We look for the biaxial strain in the (0001) plane at which MgHgS2 (R3m) has a minimum direct gap of 0.562 eV, within 0.009 eV, using PBEsol in VASP. Keep in mind that runs can be done only at -3, -1.5, 0, +1.5 and +3 %.

We start at 0 % and obtain 0.701 eV. The result lies too high. A single run shows no direction, so we add one at +3 %, giving 0.564 eV. That is close enough to the target of 0.562 eV, and the search stops.